We want the pressure at which AlGa2In3P6 (Pm) has a lattice parameter b of 3.931 Å. A deviation of up to 0.004 Å is acceptable. The calculations use PET-OMAD-S+D3(BJ) in UPET. Only the settings 0, 1.5, 3 and 6 GPa are open to us.

The first run, at 3 GPa, gives 3.906 Å. So far the value is too low. We know that pressure usually shortens the lattice parameters. The search therefore moves to 0 GPa. The result is 3.955 Å.

Fitting a straight line to the last two runs gives about 1.5 GPa. So the next run is at 1.5 GPa. It gives 3.930 Å. That result is close enough to the target of 3.931 Å. The search stops here.